Finding a crystal with a wanted volume per atom among crystals that contain cadmium

Using r2SCAN in VASP 6.6.1, we will calculate the volume per atom of 9 crystals that contain cadmium one by one until we find one at 25.025 Å³, allowing a deviation of 0.500 Å³.

The mean atomic mass of each candidate is already known, as listed in the table below.

| candidate | structure | mean atomic mass (u) |
|---|---|---|
| ZnCdPb10Te12 | C2/m | 158 |
| Mg4ZnCdO6 | P-3m1 | 31 |
| Zn2CdHgS4 | Cm | 72 |
| HgCdSe2 | Cm | 118 |
| CdHgO2 | R-3m | 86 |
| In4CdAs4S | R3m | 90 |
| Mg3Zn4Cd2Se9 | Cm | 71 |
| Cd5TeSe4 | I-4m2 | 101 |
| Mg3Cd3SeS5 | P3m1 | 54 |

Since earlier results for crystals that contain cadmium show that a higher mean atomic mass mostly comes with a larger volume per atom, the mean atomic mass gives us a hint about where to look. As a first try, In4CdAs4S gives 27.971 Å³. That is too high, so next is a crystal with a lower mean atomic mass: Mg3Zn4Cd2Se9, at 71 u. It gives 25.126 Å³. This crystal matches the target, which ends the search after two runs.